The search concerned 9 crystals of space group P3m1. An elastic constant C44 of 29.45 GPa, with a tolerance of 2.00 GPa, was to be found, and the candidates were calculated one at a time at the MACE-MPA-0 level with MACE. The volume per atom of each candidate is known from earlier calculations and is listed below.

| candidate | volume per atom (Å³) |
|---|---|
| Si3PbC4 | 12.4 |
| CoCuSbAs | 16.5 |
| TiMnBiAs | 20.1 |
| CoIrRu2 | 13.4 |
| HfTa2NbAl2Co6 | 13.5 |
| AlGa4InAs6 | 24.6 |
| ScAlO3 | 11.7 |
| Si3Sn | 24.0 |
| NbSi4C5 | 11.4 |

For crystals of space group P3m1, it was found earlier that the elastic constant C44 is mostly lower where the volume per atom is larger. This trend is used in selecting candidates.

A first calculation for NbSi4C5 gave 80.72 GPa.

Since the last result was too high, a candidate with a larger volume per atom was taken. For TiMnBiAs (20.1 Å³), 68.78 GPa was obtained.

The value exceeds the target. Accordingly, AlGa4InAs6, whose volume per atom is larger at 24.6 Å³, was calculated next and yielded 23.29 GPa.

A linear estimate from the last two results indicated a volume per atom of about 24.0 Å³. The nearest remaining candidate, Si3Sn (24.0 Å³), yielded 28.41 GPa.

For Si3Sn, 28.41 GPa was obtained, which lies within the tolerance. The search was thus completed after four runs.